Screening crystals of space group C2 by refractive index

Among 14 crystals of space group C2, which one reaches a refractive index of 2.56, to within 0.05? Candidates are calculated one by one with PBEsol in the unnamed code.

Below, the candidates are listed with their band gap, taken from earlier calculations.

| candidate | band gap (eV) |
|---|---|
| Na2Al2SeS3 | 3.23 |
| Ge3SnO8 | 2.79 |
| GaPSe2S2 | 1.52 |
| Al2Ag2SeS3 | 1.62 |
| Sn2SeS3 | 1.49 |
| Cu2B2SeS3 | 1.45 |
| MgZn3Se2S2 | 1.88 |
| Ga3As2PO12 | 3.49 |
| Al2Ga3InP6 | 1.46 |
| V2ZnO6 | 2.55 |
| AlAgSiTe2Se2 | 1.45 |
| Li2In2SeS3 | 1.96 |
| AlPSe2S2 | 1.47 |
| InPSe2S2 | 1.62 |

The choice is guided by earlier results for crystals of space group C2. In these, crystals with a larger band gap mostly have a lower refractive index.

1. I start with AlAgSiTe2Se2, which gives 3.01.
2. The result is above the target. I turn to a crystal with a larger band gap, Li2In2SeS3 (1.96 eV), which gives 2.32.
3. A straight line through the last two results puts the target at a band gap of about 1.78 eV. Of those left, MgZn3Se2S2 comes nearest (1.88 eV). It gives 2.47.
4. Below target. The next choice is Al2Ag2SeS3, with a smaller band gap of 1.62 eV, giving 2.54.

This is the crystal that was looked for, so the search ends here.